# Sifting through crystals of three elements in pursuit of a given density

Among 9 crystals of three elements, is there one whose density comes to 4.2 g/cm³, within 0.3 g/cm³? The density of each candidate is worked out in turn, using optB88-vdW in SIESTA.

What we do know beforehand is the mean atomic mass of every candidate, as follows.

```
candidate,mean atomic mass (u)
Mg4SiGe (P4/mmm),33.0
SnPbTe2 (Pmma),145.3
InAg9Bi2 (P-6m2),125.3
Ag4SbAs (P4mm),104.7
Ag2AuRu (Pmm2),128.4
GeSn3Se4 (Pm),93.1
Hf3SnSe8 (P-3m1),107.2
NiPtGe2 (Pmn2_1),99.8
TaSbO5 (I4mm),54.7
```

The choice is guided by what earlier results show for crystals of three elements: those with a higher mean atomic mass mostly also have a higher density.

Beginning with Ag2AuRu, we obtain a density of 12.7 g/cm³. That is too high, so the next candidate should have a lower mean atomic mass: Mg4SiGe, with 33.0 u. It gives 2.5 g/cm³. From the last two results, the linear estimate is a mean atomic mass of about 48.9 u. TaSbO5 comes nearest among those not yet tried, with 54.7 u, and gives 4.7 g/cm³. Here the search runs out of candidates. The guiding rule and the figures gathered over three runs suggest that the crystal in question ought to have a mean atomic mass between 33.0 u and 54.7 u. None of the untried crystals falls within those bounds, however. The best result remains that of TaSbO5, at 4.7 g/cm³.